I looked for the strain along [111] under uniaxial stress at which the mean nearest-neighbour distance of MgAl2O4 (spinel) reaches 1.921 Å, within 0.001 Å, by calculating it with r2SCAN+D3(BJ) in the unnamed plane-wave code. Only -1.2, 0, +1.2 and +2.4 % can be used as settings.

The first run, at 0 %, gives 1.915 Å.
The value so far is too low. Since stretching a crystal usually moves its atoms apart, I moved to +2.4 %, which gave 1.921 Å.
That is close enough to the target of 1.921 Å, and no further runs were needed.